**Zr2HfTiO8 (C222): finding the biaxial strain in the (001) plane that gives the wanted effective electron mass**

For Zr2HfTiO8 (C222), which biaxial strain in the (001) plane gives an effective electron mass of 1.20 mₑ? A result within 0.01 mₑ counts. We find out with mBJ in VASP 6.6.1. The structures used here come from an earlier relaxation with PBEsol. The calculations can be done at -3, -2, -1 and 0 %. No other settings are available.

At 0 %, the first run gives 1.27 mₑ. Since the first setting was at the end of the list and gave a value that is too high, the remaining settings all lie on one side. We take -1 %. The result is 1.24 mₑ. From the last two runs, a linear estimate puts the target at about -2.3 %. We take -2 %, the closest available. It gives 1.20 mₑ. Good, that is within the tolerance. No more runs are needed.